For CaCd2As2 (P-3m1), we searched for the biaxial strain in the (0001) plane that brings the density to 5.590 g/cm³, allowing a deviation of 0.006 g/cm³, using PBE as implemented in VASP 6.6.1. Runs are available at -1.5, -1, -0.5 and 0 % and at no other settings.

At 0 %, the starting point, the result is 5.552 g/cm³. The value so far is too low. Since stretching a crystal usually lowers its density, the next run moved to −0.5 %, which gave 5.589 g/cm³. The result falls within the tolerance, so this setting is the one we keep.